## Looking through crystals that contain nitrogen for the right density of states near the Fermi level

The task is to pick out, from 10 crystals that contain nitrogen, one with a density of states near the Fermi level of 0.38 states/eV per atom within 0.02 states/eV per atom. The candidates are calculated singly with vdW-DF-C09 in SIESTA. We already have the volume per atom for all candidates from earlier work, as follows.

| candidate | structure | volume per atom (Å³) |
|---|---|---|
| V2CN | P4/mmm | 8.7 |
| Zr3HfN4 | Cmmm | 11.8 |
| TaVN2 | P3m1 | 11.6 |
| GaIn3SbN3 | Pm | 19.2 |
| ZrHfN2 | Pmmn | 11.7 |
| Mn4N | Pm-3m | 10.1 |
| ZrHfTiN3 | Imm2 | 11.0 |
| HfWN | Cm | 13.4 |
| HfTi3N4 | Cmmm | 10.0 |
| TiN | NiAs type | 9.4 |

We lean on earlier results for crystals that contain nitrogen, in which a larger volume per atom mostly goes together with a lower density of states near the Fermi level.

Our first calculation, for Zr3HfN4, gives 0.32 states/eV per atom. That is too low, so we moved to a crystal with a smaller volume per atom: ZrHfTiN3, at 11.0 Å³. It gives 0.38 states/eV per atom. With that, we have found the crystal we wanted, and no further candidates need checking.